Using PET-OMat-S in UPET 0.3.1, candidates among 13 crystals that contain copper are calculated one by one until one has a longitudinal speed of sound within 0.10 km/s of 3.60 km/s.

For each candidate, earlier calculations provide the volume per atom:

| candidate | volume per atom (Å³) |
|---|---|
| CuAgSnBi (P3m1) | 23.2 |
| Al12Cu3Pt (Im-3m) | 15.0 |
| ScGaCu2Se4 (I-4) | 23.6 |
| Sc2V2CoCu (P4/mmm) | 15.6 |
| Ti3Cu2Mo (P4/mmm) | 15.0 |
| InCuSe2 (Ima2) | 25.3 |
| AlCo2Cu (P4/mmm) | 11.4 |
| HfTiCuSb3 (Pmm2) | 20.9 |
| MgCu2GeTe4 (I-4) | 29.2 |
| NiCuIr (P3m1) | 12.7 |
| In3CuSn (Cm) | 23.9 |
| GaCuSiSe4 (Ama2) | 24.1 |
| SrCuH3 (cubic perovskite) | 10.7 |

Guide for the choice: in earlier results for crystals that contain copper, the longitudinal speed of sound is mostly lower where the volume per atom is larger. For ScGaCu2Se4, the first candidate, the calculation gives 4.08 km/s. Above the target: a larger volume per atom is needed, and InCuSe2, at 25.3 Å³, gives 3.77 km/s. To bring the value down, MgCu2GeTe4 is taken next, since its volume per atom is larger (29.2 Å³). The result is 3.65 km/s. Since this result meets the target within the tolerance, this crystal is the answer.